The goal is a minimum direct gap of 4.91 eV, with a tolerance of 0.20 eV. We go through 12 crystals that contain oxygen one at a time and calculate the minimum direct gap with HSE06@PBE in GPAW. A relaxation with PBEsol precedes these calculations and supplies the crystal structures. We already know the mean atomic mass of each candidate. The values follow.

```
candidate,mean atomic mass (u)
ZrSi3O8 (C2),25.29
CaZnO2 (R-3m),34.36
Li7TaO6 (R3),23.25
CsInO2 (P6_3/mmc),69.93
BaSrO2 (R-3m),64.24
SnO2 (Pbcn),50.24
BaSrZrHfO6 (Pmmm),59.07
Zr2GeSnO8 (Cmm2),41.81
NaLaMoO5 (P4/nmm),42.23
GePbO2 (Cmc2_1),77.96
YPO4 (I4_1/amd),30.65
ZnCO3 (R-3c),25.08
```

Earlier results for crystals that contain oxygen show that those with a higher mean atomic mass mostly have a smaller minimum direct gap. This guides the choice of the next candidate.

First, we calculate Zr2GeSnO8 and obtain 4.37 eV.

Since the value is too low, the next choice is CaZnO2, with a lower mean atomic mass of 34.36 u. The calculation returns 4.79 eV.

That identifies the crystal in question, which ends the search after two runs.